## Searching among single layers that contain sulfur for a crystal with a prescribed electron affinity

The task is to identify, among 10 single layers that contain sulfur, a crystal whose electron affinity equals 3.65 eV within 0.05 eV. Calculations are performed with HSE06@PBE in GPAW 26.7.0 for one candidate at a time. The crystal structures were taken from an earlier relaxation with PBE.

For each candidate, the band gap is already known from previous calculations, as the table shows.

```
candidate    band gap (eV)
S3Br                  0.81
Sn2Pb2SO3             2.78
HfPtS4                1.63
ReMoS4                0.96
HfS2                  2.25
Al3Se2S               2.76
As2S3                 1.70
Al6Se5S               2.75
Zr2Hf2Se3S5           1.69
BaBiS2F               1.43
```

In earlier results for single layers that contain sulfur, those with a larger band gap have mostly shown a smaller electron affinity, and the selection of candidates relies on this.

As the first candidate we take Sn2Pb2SO3. Its electron affinity comes out at 2.33 eV. To raise the value toward the target, a crystal with a smaller band gap is chosen next: HfPtS4, at 1.63 eV, which gives 4.95 eV. From the last two results on a straight line, the target lies at about 2.20 eV in band gap. The run on HfS2 (2.25 eV) gives 4.73 eV. Because the last result is too high, we move to Al3Se2S, whose band gap of 2.76 eV is larger. The calculation yields 3.67 eV. With this value inside the tolerance, the crystal sought has been found, and the search ends after four runs.